The question here is which biaxial strain in the (111) plane gives PbSe (rock salt) a density of 8.26 g/cm³, within 0.01 g/cm³, and we settled it with SCAN calculations in VASP. The available runs are restricted to -1.5, -1, -0.5 and 0 %, and intermediate settings were not computed.

Starting at 0 %, we obtain 8.18 g/cm³. The value so far is too low, and since stretching a crystal usually lowers its density, the next run moved to -0.5 %, which gave 8.21 g/cm³. A straight line through the last two runs reaches the target at about -1.33 %. The nearest available setting is -1.5 %, which gives 8.30 g/cm³. By a linear estimate from the last two results the target lies near -1.06 %, so the next run was at -1 %, the closest available, giving 8.26 g/cm³. With 8.26 g/cm³ at -1 %, the target of 8.26 g/cm³ is met, and the search ends after four runs.